Which of 13 crystals of space group P1 has a band gap of 0.740 eV, within 0.100 eV? We calculate the band gap one candidate at a time with PBEsol in Quantum ESPRESSO. The following table collects the mean atomic mass, which is known in advance for all candidates.

| candidate | mean atomic mass (u) |
|---|---|
| BPS3O | 25.66 |
| Li2SnS2O | 35.45 |
| Ga5SbAs2N2 | 64.82 |
| Y2TaNbO8 | 48.30 |
| AlIn4SbAsP3 | 77.59 |
| AlGa10SbP12 | 50.74 |
| TiGe3N4O2 | 35.38 |
| Fe4SbAs3S4 | 58.18 |
| Ti3GeN4O2 | 30.43 |
| SnO2 | 50.24 |
| TaNbTeSe7 | 95.43 |
| MgZn2CdO4 | 41.43 |
| TaNbTe5Se3 | 114.88 |

Earlier results for crystals of space group P1 show that those with a higher mean atomic mass mostly have a smaller band gap, and this guided the choice of candidates. The first candidate is AlGa10SbP12, whose band gap comes out as 0.277 eV. Since the result lies below the target, we turn to a crystal with a lower mean atomic mass, namely MgZn2CdO4 (41.43 u), which yields 0.746 eV. Its value matches the target of 0.740 eV within the tolerance, so this crystal is the one the search was looking for.